Calculations with PET-OMAD-S in UPET 0.3.1 are used to find which of 13 crystals of space group F-43m has a mean nearest-neighbour distance of 2.57 Å, within 0.03 Å. They are made for one candidate at a time.

The table below gives the mean atomic mass of each candidate, which is known beforehand.

| candidate | mean atomic mass (u) |
|---|---|
| Al2SbAs | 62.7 |
| CsKSiF6 | 34.9 |
| KLaTiSnO6 | 44.1 |
| Li2AlAg | 37.2 |
| HfAlIrRu | 124.7 |
| AlInP2 | 50.9 |
| HfNi4Sn | 88.7 |
| LaTiAlSnO6 | 42.8 |
| Li2InAg | 59.1 |
| TiSi5N8 | 21.5 |
| WTeS | 114.5 |
| Li2CuSn | 49.0 |
| Li2InIr | 80.2 |

For crystals of space group F-43m, previous results indicate that the mean atomic mass and the mean nearest-neighbour distance tend to rise together, those with a higher mean atomic mass mostly having a larger mean nearest-neighbour distance. We use this to pick candidates.

1. First we calculate LaTiAlSnO6, which gives 2.07 Å.
2. To bring the value up, we move to a higher mean atomic mass and take HfNi4Sn, at 88.7 u. The calculation gives 2.55 Å.

Its result lies within the tolerance of the target, so this is the crystal sought, found after two runs.